## Which of the films with (11-20) faces reaches a target surface energy

The aim is to find, among 15 films with (11-20) faces, a crystal with a surface energy of 1.934 J/m² within 0.080 J/m². Candidates are calculated one after another with PBE in the unnamed code.

The table lists the mean nearest-neighbour distance of each candidate, taken from earlier calculations.

| candidate | crystal structure | film | mean nearest-neighbour distance (Å) |
|---|---|---|---|
| Zn3CdSe2S2(11-20) | P3m1 | 4.0 Å | 2.35 |
| ZnCd3Te2Se2(11-20) | P3m1 | 4.4 Å | 2.60 |
| TiNbInC(11-20) | P-6m2 | 4.7 Å | 2.29 |
| AlN(11-20) | P6_3/mmc | 6.6 Å | 1.88 |
| CrAgTe2(11-20) | R3m | 8.2 Å | 2.68 |
| MgZnSeS(11-20) | P3m1 | 12.1 Å | 2.40 |
| CoPtSi4(11-20) | R-3m | 3.9 Å | 2.30 |
| K2PtC2(11-20) | P-3m1 | 5.2 Å | 2.02 |
| Cd2TeSe(11-20) | P3m1 | 4.5 Å | 2.65 |
| LiTaO3(11-20) | R3c | 7.8 Å | 1.91 |
| HfTi3CN3(11-20) | R3m | 7.7 Å | 2.05 |
| ScInN2(11-20) | R-3m | 14.8 Å | 2.21 |
| Cd3TeS2(11-20) | P-3m1 | 8.0 Å | 2.60 |
| Zn3CdS4(11-20) | P3m1 | 3.9 Å | 2.29 |
| Sn4PbTe2S3(11-20) | R3m | 4.3 Å | 2.75 |

Within films with (11-20) faces, those with a larger mean nearest-neighbour distance have mostly shown a lower surface energy in earlier results, and this guides the search.

1. First in line is MgZnSeS(11-20), with a calculated value of 0.293 J/m².
2. Since the value is too low, we turn to AlN(11-20), with a smaller mean nearest-neighbour distance of 1.88 Å. The result is 1.982 J/m².

The result is close enough to 1.934 J/m², so this crystal is the one the search was looking for.